### Biaxial strain in the (100) plane needed for the target volume per atom of LaYV2O8 (I-4)

The task is to find the biaxial strain in the (100) plane giving LaYV2O8 (I-4) a volume per atom of 12.38 Å³, to within 0.02 Å³. Runs are done with r2SCAN in the unnamed code. Only the settings -3, -2, -1 and 0 % are available for runs.

Run 1 at 0 % gives 12.62 Å³.
So far the result is too high, and stretching a crystal usually gives it more volume. The search therefore moves to -2 %, giving 12.38 Å³.
The result meets the target of 12.38 Å³ within tolerance, and the search is complete.